Task: find the biaxial strain in the (0001) plane at which the elastic constant C44 of GaInN2 (R-3m) reaches 119 GPa within 1 GPa, using PBEsol calculations in Quantum ESPRESSO. The calculations can be run at -3, -2, -1 and 0 % and at no other setting.

At -1 %: 112 GPa.

This is too low. To find the direction, a second run at -2 % gives 115 GPa.

Drawing a straight line through the last two results gives roughly -3.3 %. The closest setting, -3 %, yields 118 GPa.

-3 % meets the target with 118 GPa. Total: three runs.